Among 12 crystals that contain arsenic, we look for one whose minimum direct gap equals 1.06 eV to within 0.06 eV. The minimum direct gap is calculated with G0W0@PBEsol in VASP, one candidate after another. The starting point for these calculations was a set of structures already relaxed with PBE. The mean atomic mass of each candidate is known beforehand and is listed below.

| candidate | structure | mean atomic mass (u) |
|---|---|---|
| NaBeAs | half-Heusler | 35.6 |
| ZrCoAs | half-Heusler | 75.0 |
| BaLiAs | P-6m2 | 73.1 |
| FeAs2 | Pnnm | 68.6 |
| Al2InAs3 | Imm2 | 65.6 |
| AlGa2As2P | I-4m2 | 57.9 |
| NaBeAs | P6_3/mmc | 35.6 |
| GaB2As3 | Imm2 | 52.7 |
| Al4AsP3 | P-4m2 | 34.5 |
| Al2AsP | P3m1 | 40.0 |
| Ga3As2P | Imm2 | 65.0 |
| Sr2TlAsI2 | P-6m2 | 118.1 |

Earlier results for crystals that contain arsenic show that those with a higher mean atomic mass mostly have a smaller minimum direct gap, and this guides our choice among the candidates. Beginning with Al4AsP3, we find a minimum direct gap of 2.15 eV. Since the result is too high, BaLiAs comes next. Its mean atomic mass of 73.1 u is higher. The calculation gives 1.05 eV. With 1.05 eV, BaLiAs meets the target of 1.06 eV, after two runs in all.